## Finding a target electron mean free path at 300 K among crystals with the rock-salt structure

Among 11 crystals with the rock-salt structure, an electron mean free path at 300 K of 18 nm (tolerance 1 nm) is sought. Each candidate is calculated in turn with PBEsol using the unnamed code.

Earlier calculations give the Drude plasma energy of each candidate:

| candidate | Drude plasma energy (eV) |
|---|---|
| TiSi | 2.4 |
| InSe | 6.8 |
| ScAs | 3.1 |
| ScP | 3.2 |
| HfC | 3.6 |
| ScSb | 3.1 |
| NiH | 5.8 |
| ZrC | 3.2 |
| InP | 6.7 |
| NiI | 6.2 |
| ZrB | 6.8 |

Among crystals with the rock-salt structure, a higher Drude plasma energy mostly goes with a shorter electron mean free path at 300 K, according to earlier results. The search uses this. The first candidate is InSe, with a calculated electron mean free path at 300 K of 3 nm. Too low. The next choice is HfC, whose Drude plasma energy is lower at 3.6 eV. It yields 24 nm. The value is above the target, so NiH comes next. Its Drude plasma energy, 5.8 eV, is higher, and its result is 18 nm. It matches the target of 18 nm. Search complete after three runs.